# Solution sheet: pressure and the mean nearest-neighbour distance of ZrTiTa2Si4 (Pmmm)

Goal: the pressure where ZrTiTa2Si4 (Pmmm)'s mean nearest-neighbour distance comes to 2.577 Å, within 0.001 Å. Calculations are done with PBEsol in Quantum ESPRESSO. The available settings are 0, 1.5, 3, 4.5 and 6 GPa, and no others.

We begin at 1.5 GPa and get 2.585 Å.

The current value is too high. Physics tells us that pressure usually brings the atoms closer together. This points to 4.5 GPa, which gives 2.575 Å.

The results at 1.5 GPa and 4.5 GPa bracket the target. The next run is at 3 GPa, which lies in between. It gives 2.580 Å.

Settings 3 GPa and 4.5 GPa are neighbours. The target 2.577 Å lies between their results. Neither result is close enough. 4.5 GPa comes closest, with 2.575 Å. On a straight line between the two, the target is reached at about 3.9 GPa.